### Finding the biaxial strain in the (001) plane that gives HfO2 (Pca2_1) the wanted mean nearest-neighbour distance

The aim of this search is the biaxial strain in the (001) plane that brings the mean nearest-neighbour distance of HfO2 (Pca2_1) to 2.0379 Å within 0.0010 Å. All runs use PBE in VASP. I have set up calculations at -3.6, -2.4, -1.2 and 0 % only. Settings between these values are not possible.

I started at 0 %, which gives 2.0675 Å.

The value so far was too high. Since stretching a crystal usually moves its atoms apart, I moved to −1.2 %, on the side this points to, and obtained 2.0589 Å.

Drawing a straight line through the last two results, I estimate the target at roughly −4.1 %. I ran the closest available setting, −3.6 %, and got 2.0385 Å.

This is within the tolerance, so I stopped the search after three runs.